Search over biaxial strain in its plane for a target density of states near the Fermi level in NbMoTe2Se2 (single layer)

At which biaxial strain in its plane does the density of states near the Fermi level of NbMoTe2Se2 (single layer) come to 0.454 states/eV per atom, to within 0.006 states/eV per atom? Calculations with WC in FLEUR MaX-R8.1 are used to answer this. The structural parameters on which these values rest were obtained in an earlier relaxation with PBEsol. Calculations are available only at the following settings: -3, -1.5, 0, +1.5 and +3 %.

The search begins at 0 %, where the result is 0.470 states/eV per atom. This is above the target. Since a single run does not show which direction to take, a second run is made at -1.5 %. It gives 0.451 states/eV per atom. This lies within the tolerance around the target of 0.454 states/eV per atom, and the search ends after two runs. By interpolation between the results, the setting for exactly 0.454 states/eV per atom is estimated at about -1.26 %.